The question is at which pressure the lattice parameter a of AlGaO3 (Cm) reaches 12.08 Å, within 0.01 Å. I answered it with MACE-MPA-0 calculations in MACE. Only 0, 1.5, 3 and 6 GPa are available as settings for the runs, so intermediate values can't be checked directly.

Starting at 0 GPa, the result is 12.18 Å. The value so far is too high. Since pressure usually shortens the lattice parameters, the next setting to try is 1.5 GPa, which gave 12.13 Å. A straight line through the last two runs hits the target at about 3.0 GPa. The nearest setting available is 3 GPa, which gives 12.09 Å. That's within the tolerance, so the search is done.

All of the runs mentioned so far are collected here, oldest first:

| pressure (GPa) | a (Å) |
|---|---|
| 0 | 12.18 |
| 1.5 | 12.13 |
| 3 | 12.09 |